Target: a density of 7.3 g/cm³, within 0.3 g/cm³, among 11 crystals that contain vanadium. Each candidate is calculated with PBE in SIESTA, one after the other.

The known mean atomic mass of the candidates is as follows.

| candidate | structure | mean atomic mass (u) |
|---|---|---|
| V2Co2SiSn | P-4m2 | 61.09 |
| NaVS2 | R3m | 34.51 |
| HfTaVN3 | P3m1 | 75.40 |
| Ti4VC5 | R-3m | 30.25 |
| VWSi4 | Cmmm | 57.85 |
| TaVCN | P4/mmm | 64.48 |
| NbV3O8 | Cmmm | 31.14 |
| VCu3Se2S2 | Cmm2 | 57.96 |
| VInO4 | I4_1/amd | 38.29 |
| BaV2Cu3H2O10 | C2/m | 32.88 |
| TaVN | P4/nmm | 81.97 |

The choice of candidate follows a trend from earlier results for crystals that contain vanadium: where the mean atomic mass is higher, the density is mostly higher as well.

The first run, for BaV2Cu3H2O10, yields a density of 4.5 g/cm³. The result lies below the target. Next is VWSi4, whose mean atomic mass of 57.85 u is higher, and the calculation gives 7.2 g/cm³. This crystal is the one that was looked for, and the search ends after two runs.